**Picking one of the crystals that contain magnesium by its maximum zone-centre phonon frequency without LO shift**

We search 14 crystals that contain magnesium for a maximum zone-centre phonon frequency without LO shift of 777 cm⁻¹, allowing 20 cm⁻¹ either way. One candidate at a time, the maximum zone-centre phonon frequency without LO shift is calculated with PET-OMat-S in UPET.

Earlier calculations give us a starting point: the volume per atom of each candidate, shown in the table below.

| candidate | volume per atom (Å³) |
|---|---|
| SrMg2AsP (P3m1) | 24.48 |
| MgSnO2 (P3m1) | 16.01 |
| Mg3ZnS4 (Pm-3m) | 17.58 |
| Y2MgNiAu (Cmmm) | 22.09 |
| MgPbS2 (P3m1) | 28.89 |
| MgHfTlAg (F-43m) | 20.94 |
| MgZnCd2S4 (Cm) | 23.84 |
| MgTiHg6 (P-6m2) | 21.87 |
| MgCdWGeO6 (R3) | 12.96 |
| MgF2 (rutile) | 11.36 |
| MgGa2C2 (P-6m2) | 13.87 |
| SrYMg4 (P6_3mc) | 28.22 |
| Mg3Cu3SeS5 (P3m1) | 20.93 |
| Mg2Cd2Te3Se (Pmmm) | 26.60 |

We can use what earlier results tell us about crystals that contain magnesium. In these, the ones with a larger volume per atom mostly have a lower maximum zone-centre phonon frequency without LO shift, and this steers the search.

1. Our first calculation is for MgSnO2, with a result of 518 cm⁻¹.
2. The result is below the target. We therefore move to a smaller volume per atom and try MgCdWGeO6 (12.96 Å³), which gives 789 cm⁻¹.

This is the crystal that meets the target, found after two runs.